The task is to find the pressure at which Al2SbAs (P-4m2) has a volume per atom of 25.19 Å³, within 0.08 Å³. The calculations are carried out with PET-OMat-S in UPET. The set of available settings is limited to 0, 1, 2, 3 and 4 GPa.

A first run at 0 GPa yields 26.76 Å³. At this stage the value is too high. We know that pressure lowers the volume per atom, so we move to 1 GPa and obtain 26.32 Å³. A linear estimate from the last two runs puts the target at about 3.6 GPa. The nearest setting we can use is 4 GPa, giving 25.18 Å³. The target of 25.19 Å³ is met within the tolerance, and the search ends here.